Find the biaxial strain in the (100) plane for which the minimum direct gap of Li2SiO3 (Cmc2_1) is 5.78 eV, to within 0.02 eV. The minimum direct gap comes from LDA calculations in the unnamed code. The available settings are -2.4, -1.6, -0.8 and 0 %. There are no runs at any other setting.

Starting point: 0 %, which gives 5.75 eV.

We started at one end of the settings and landed too low. So the search continues on the only side left, with −1.6 %, giving 5.90 eV.

Since the target lies between the values at −1.6 % and 0 %, we pick −0.8 % from that range. Result: 5.83 eV.

The search ends without a match. The target of 5.78 eV falls between the results for −0.8 % and 0 %, which are neighbours, but both miss the tolerance. 0 % comes closest with 5.75 eV. Interpolating linearly gives about −0.30 % for the target.